The aim is to find, among 9 crystals that contain arsenic, one with an effective hole mass of 0.208 mₑ to within 0.007 mₑ. Each candidate was calculated in turn with PBEsol in VASP 6.6.1. The minimum direct gap of each candidate is already known from earlier calculations:

```
candidate   structure  minimum direct gap (eV)
B3AsP2         Cmc2_1                     1.17
Cd2Si2AsP3         C2                     1.17
Al4As3P          Amm2                     1.29
Al5In3As8        P3m1                     0.56
Al3InSb3As         Cm                     0.32
AlIn4As2P3        R3m                     0.35
B2SbAs             Cm                     0.55
Al2In6AsP7       P3m1                     0.94
B3As2P           Imm2                     1.69
```

Among earlier results for crystals that contain arsenic, those with a larger minimum direct gap mostly have a larger effective hole mass, which guides the choice here.

The search starts with Cd2Si2AsP3, giving 0.223 mₑ.

Too high. A smaller minimum direct gap should help, so Al2In6AsP7 (0.94 eV) comes next, giving 0.212 mₑ.

This crystal matches the target of 0.208 mₑ, and the search stops.